Which of 10 films with (010) faces that contain oxygen has an electron affinity of 3.99 eV, within 0.04 eV? To answer this, PBE calculations in Quantum ESPRESSO were run for one candidate at a time. The table below records the band gap of each candidate, taken from earlier calculations.

```
candidate       crystal structure                     film  band gap (eV)
YNbO4(010)                   C2/c                   11.1 Å          3.459
MgZn4CdO6(010)                 Cm                   15.1 Å          1.167
Zr2SeO3(010)                    –  10 Å, Se at the surface          1.843
Si2SeC2O7(010)                  –   8 Å, Se at the surface          2.316
MgZn3O4(010)                   Cm                    4.9 Å          1.927
Li2AlGaO4(010)               C2/m                    7.2 Å          2.577
TaNbO5(010)                    Cm                    7.7 Å          2.509
TiO2(010)                    Pnma                    7.5 Å          3.264
ZrGeO4(010)                P2_1/m                    5.6 Å          3.369
MgZn2CdO4(010)                 Cm                    6.8 Å          1.439
```

The choice of candidates followed a trend seen in earlier results for films with (010) faces that contain oxygen: where the band gap was larger, the electron affinity was mostly smaller. For Zr2SeO3(010), the first candidate, the result was 4.59 eV. The result lay above the target. The next candidate, Li2AlGaO4(010), had a larger band gap (2.577 eV) and gave 3.24 eV. The last two results, joined by a straight line, pointed to a band gap of about 2.169 eV. Among the remaining crystals, Si2SeC2O7(010) was closest at 2.316 eV, giving 3.65 eV. A linear estimate from the last two results placed the target near a band gap of 2.100 eV. The closest candidate left was MgZn3O4(010), at 1.927 eV, which gave 3.96 eV. With this result inside the tolerance, the crystal was identified and no further candidates were examined. The search used four runs.